Share of Ti replaced by Pb as a handle on the lattice parameter a of Ti2CN (Pmmn)

The goal is a lattice parameter a of 3.0323 Å, within 0.0020 Å, for Ti2CN (Pmmn). The setting to adjust is the share of Ti replaced by Pb, and each run uses GFN1-xTB in tblite 0.8.0. The settings that can be run are 0, 6.25, 12.5 and 25 %, and nothing in between.

A first calculation at 25 % yields 3.0384 Å. Since the starting setting was an extreme one and its result came out too high, the search can only move in one direction. Trying 6.25 % gives 3.0196 Å. The runs at 6.25 % and 25 % bracket the target. Between them, at 12.5 %, the result is 3.0337 Å. With this, the result is within the tolerance and we stop after three runs. Between the runs, an interpolation puts the exact value of 3.0323 Å at about 11.88 %.